Reaching a chosen change in volume per atom in NiB (Cmcm) by adjusting pressure

We want to find the pressure at which NiB (Cmcm) attains a change in volume per atom of -2.843 %, to within 0.100 %. This is done with a series of calculations using LDA in VASP 6.6.1. Runs can be made at 3, 6, 9 and 12 GPa, but not at values in between or beyond these.

The search opens with a run at 6 GPa, and the result is -1.896 %. This is too high, and a single run does not tell us which way to move, so a second run is made at 9 GPa. It gives -2.778 %. The run at 9 GPa gives -2.778 %, which meets the target of -2.843 %. In total, two runs were needed.